Here we search for the pressure that brings the mean nearest-neighbour distance of VO2 (P4_2/mnm) to 1.8810 Å, to within 0.0020 Å. Each trial is a calculation with PET-OMAD-S in UPET. Only 0, 2.5, 5 and 10 GPa are available as settings for the runs, and any answer must be chosen from among them.

To get started, we calculate at 0 GPa and obtain 1.8932 Å. Since the result so far is too high and since pressure usually brings the atoms closer together, the sensible next step is 5 GPa. Running it gives 1.8848 Å. The value moved toward the target without reaching it, so we take a further step to 10 GPa. The result is 1.8767 Å. Since 5 GPa and 10 GPa are neighbours and the target 1.8810 Å lies between their results, there is nothing left to try, and neither result is close enough. The best we can offer is 5 GPa, with 1.8848 Å. A straight line through the two results reaches the target at roughly 7.3 GPa.